Finding the biaxial strain in the (001) plane that gives SiGe2SnO8 (Cmm2) a set mean nearest-neighbour distance

The mean nearest-neighbour distance of SiGe2SnO8 (Cmm2) depends on the biaxial strain in the (001) plane. We look for the setting that gives 1.8846 Å, within 0.0020 Å. Each run uses rigid-ion Morse in LAMMPS. We restrict the search to the settings we can compute, which are -2, -1, 0, +1 and +2 %.

Run one uses 0 % and yields 1.8640 Å. Here stretching a crystal usually moves its atoms apart. Our result is too low, so +1 % is the sensible next step. It yields 1.8747 Å. A straight line through the last two runs reaches the target at about +1.9 %. The nearest available setting is +2 %. It gives 1.8843 Å. This lies within the tolerance of the target, so the search ends.